The task is to find, among 12 crystals that contain germanium, one whose Debye temperature is 385.3 K within 10.0 K. The Debye temperature comes from MACE-MPA-0 calculations in MACE, run for one candidate at a time. The table below gives the known mean atomic mass of each candidate.

| candidate | structure | mean atomic mass (u) |
|---|---|---|
| LaTaGe2O8 | I-4m2 | 49.43 |
| GeC | wurtzite | 42.32 |
| ZnNi12Ge3 | Im-3m | 61.72 |
| HfTiSiGeO8 | I-4m2 | 37.92 |
| PdPtGe2 | Pmc2_1 | 111.69 |
| HfSiGeSnO8 | Cmmm | 43.83 |
| NiPtSiGe | Pmc2_1 | 88.62 |
| Si2Ge3Sn | I-4m2 | 65.46 |
| Ni5PdGe3 | Amm2 | 68.64 |
| Mn2CdReGe2 | Cccm | 92.29 |
| MgGeSbAs | P1 | 73.40 |
| NiRu2Si2Ge | P4/mmm | 64.94 |

The choice follows a trend seen in earlier results for crystals that contain germanium: those with a higher mean atomic mass mostly have a lower Debye temperature. First up is Ni5PdGe3. Its Debye temperature comes out at 330.8 K. Since the value falls short, a candidate with a lower mean atomic mass comes next. That is ZnNi12Ge3 (61.72 u), which gives 432.2 K. A linear estimate from the last two points places the target near a mean atomic mass of 64.92 u. The nearest candidate left is NiRu2Si2Ge (64.94 u), which gives 388.0 K. The value is acceptably close to 385.3 K, which makes this crystal the answer.